### Finding a crystal with a chosen Debye temperature among crystals of four elements

To find which of 10 crystals of four elements has a Debye temperature of 248 K within 20 K, candidates are calculated one at a time with PET-MAD-S 1.6+D3(BJ) in UPET.

For each candidate, the mean nearest-neighbour distance is already known from earlier calculations:

```
candidate    structure  mean nearest-neighbour distance (Å)
AlGa2In3P6          Cm                                2.398
GaInAsN           P3m1                                2.190
ZnCdAsI            R3m                                2.517
Zn2Cd2SeS3         R3m                                2.422
GaBPN             P3m1                                1.775
Zn3Si2GeN6        P31m                                1.791
MgScS2I          I-4m2                                2.552
Zn3HgTe2Se2       Pmm2                                2.537
Zr3HfSn4S16       P2/m                                2.558
AlGa3TlSb5         R3m                                2.667
```

For crystals of four elements, earlier results suggest that the Debye temperature is mostly lower where the mean nearest-neighbour distance is larger. The choice of candidates follows this trend. Starting with Zn3Si2GeN6, the Debye temperature comes out at 655 K. Too high, so Zn2Cd2SeS3 is tried next, with a larger mean nearest-neighbour distance of 2.422 Å. Its result is 247 K. With this result the target is met, and the search among the crystals is complete.